Which of the crystals of space group P3m1 has the wanted minimum direct gap?

optB88-vdW calculations in CP2K, done one candidate at a time, are used to find which of 12 crystals of space group P3m1 has a minimum direct gap within 0.07 eV of 0.61 eV. The atomic positions and cell shapes had already been relaxed with r2SCAN, not with the method used for these calculations.

We already have the mean atomic mass for each crystal, as follows.

\begin{tabular}{lr}
\hline
candidate & mean atomic mass (u) \\
\hline
ZnHgSeS & 94 \\
TiSi3O8 & 22 \\
ZnPb2Te2Se & 136 \\
Al2GaAsP2 & 43 \\
MgZn2O3 & 34 \\
Mg2ZnO3 & 27 \\
CdZnS2 & 60 \\
Al2GaP2N & 33 \\
ZnCdTe2 & 108 \\
Al2GaIn3N6 & 46 \\
Ga2InP3 & 58 \\
ZnCdSe2 & 84 \\
\hline
\end{tabular}

For crystals of space group P3m1, earlier results suggest that the minimum direct gap is mostly smaller where the mean atomic mass is higher. We use this as a guide.

First, Al2GaAsP2 is calculated, with a result of 1.58 eV.

This is too high, so we move to a crystal with a higher mean atomic mass: ZnCdSe2, with 84 u. It gives 0.58 eV.

This crystal therefore meets the target of 0.61 eV, and the search is complete.